ScBP2 (Amm2): pressure required for a given lattice parameter b

The question was at which pressure the lattice parameter b of ScBP2 (Amm2) would be 5.08 Å, with a tolerance of 0.02 Å. It was answered by runs with PBEsol in SIESTA. The runs were restricted to the following settings: 0, 4, 8 and 12 GPa.

The run at 0 GPa came first and gave 5.41 Å.

It was known that pressure usually shortens the lattice parameters. As the value was too high, 8 GPa was chosen next, and it gave 5.17 Å.

From the last two runs, a linear estimate placed the target at roughly 11.0 GPa. The nearest setting available was 12 GPa, which gave 5.08 Å.

This met the tolerance, and the search stopped after three runs.